### Target minimum direct gap among crystals that contain strontium

We want to find, among 10 crystals that contain strontium, one with a minimum direct gap of 1.73 eV, give or take 0.10 eV. Candidates are calculated one after another with r2SCAN+rVV10 in the unnamed code. Structures were not relaxed in these runs but taken from a prior relaxation with PBE.

The mean atomic mass of all candidates is already available, as shown in the following table.

| candidate | mean atomic mass (u) |
|---|---|
| BaSrAg4O4 (C2) | 72.0 |
| SrCaTi2O6 (Pmm2) | 31.9 |
| SrCaHf2O6 (Pmm2) | 58.1 |
| SrCdAg4O4 (C2) | 69.6 |
| SrCaAg4O4 (C2) | 62.3 |
| SrAg4PbO4 (C2) | 79.0 |
| Sr2ZrHfO6 (P4/mmm) | 54.1 |
| SrCaSn2O6 (Pmm2) | 46.1 |
| SrAg4SnO4 (C2) | 70.2 |
| SrCaZr2O6 (Pmm2) | 40.6 |

Earlier results for crystals that contain strontium show that those with a higher mean atomic mass mostly have a smaller minimum direct gap, which guides the choice.

For SrCdAg4O4, the first candidate, the calculated minimum direct gap is 0.87 eV.

The result is too low. Choosing a lower mean atomic mass, we take SrCaHf2O6, whose mean atomic mass is 58.1 u, and get 4.61 eV.

The result is too high. Choosing a higher mean atomic mass, we take SrCaAg4O4, whose mean atomic mass is 62.3 u, and get 1.66 eV.

This is the crystal in question, found after three runs.